Determination of the biaxial strain in the (001) plane at which TaAlCoRu (P4mm) attains a specified mean nearest-neighbour distance

This entry determines, by calculations with PBEsol in VASP 6.6.1, the biaxial strain in the (001) plane that brings the mean nearest-neighbour distance of TaAlCoRu (P4mm) to 2.583 Å within 0.002 Å. Results can be obtained at -0.75, 0, +0.75 and +1.5 % and at no other setting.

The initial run is made at +1.5 % and gives 2.607 Å. The value so far is too high. Since stretching a crystal usually moves its atoms apart, the next setting is +0.75 %, which gives 2.597 Å.

The straight line through the two most recent results meets the target at about -0.30 %. The nearest possible setting is 0 %, and it gives 2.587 Å. The change was in the right direction but too small, and -0.75 %, further along, is tried next, giving 2.577 Å. Settings -0.75 % and 0 %, which are neighbours, give results either side of 2.583 Å, and neither lies within the tolerance, so no setting is found. The closest result is that of 0 %, namely 2.587 Å. A straight-line estimate puts the target at about -0.30 %.